Which of 12 crystals of space group Fm-3m that contain oxygen has a maximum atomic spin moment of 2.9 μB, within 0.1 μB? To answer this, the maximum atomic spin moment was calculated one candidate at a time using PBE in CP2K. The table below gives the mean nearest-neighbour distance for each candidate, taken from earlier calculations.

| candidate | mean nearest-neighbour distance (Å) |
|---|---|
| BaSrMn2O6 | 2.1237 |
| Ba2CaIrO6 | 2.1902 |
| Ba2CdOsO6 | 2.1809 |
| Ba2IrBiO6 | 2.2332 |
| Ba2RuSnO6 | 2.2284 |
| Ba2TiRuO6 | 2.1830 |
| HfRuPb2O6 | 2.1779 |
| Ba2NiMoO6 | 2.1563 |
| Ba2NiWO6 | 2.1483 |
| TaFePb2O6 | 2.1658 |
| Ba2SrIrO6 | 2.2126 |
| Ba2CaOsO6 | 2.1831 |

Since earlier results for crystals of space group Fm-3m that contain oxygen show that a larger mean nearest-neighbour distance generally comes with a smaller maximum atomic spin moment, this was used as a guide in the search.

The first calculation was done for Ba2IrBiO6, and the result is 1.2 μB. This is too low, so the next candidate should have a smaller mean nearest-neighbour distance: HfRuPb2O6, with a mean nearest-neighbour distance of 2.1779 Å, which gives 1.5 μB. The value is below the target, so the search moves to a candidate with a smaller mean nearest-neighbour distance. This is BaSrMn2O6, whose mean nearest-neighbour distance is 2.1237 Å, and it gives 2.9 μB. This meets the target of 2.9 μB within the tolerance, so the search ends with this crystal after three runs.